The aim here is to find the strain along [0001] under uniaxial stress at which the density of CuAu2Sn3 (P-3m1) reaches 10.62 g/cm³, within 0.01 g/cm³. This is done with calculations using PBEsol in the unnamed code. It should be kept in mind that runs are possible only at -0.75, 0, +0.75 and +1.5 %.

A first run is made at 0 %, and it gives 10.68 g/cm³. The current result is too high. From physics it is known that stretching a crystal usually lowers its density. Following this, the next run used +1.5 % and gave 10.62 g/cm³. Since this lies within the tolerance, no further runs are needed.